This example shows how to search for the share of Pt replaced by Ir that brings the longitudinal speed of sound of Pt (fcc) to 3.8 km/s, within 0.1 km/s. Each run is a PET-OMAD-S calculation in UPET 0.3.1. Runs are possible at 0, 25, 50, 75 and 100 %, and at no other settings in between or beyond these.

We begin at 25 %, which gives 4.4 km/s. That is too high, and a single run cannot tell us which way to go, so we make a second run at 75 %. It gives 5.1 km/s. The result moved away from the target, so we turn round and try 0 %, which gives 3.8 km/s. This lies within the tolerance, so the search is finished after three runs.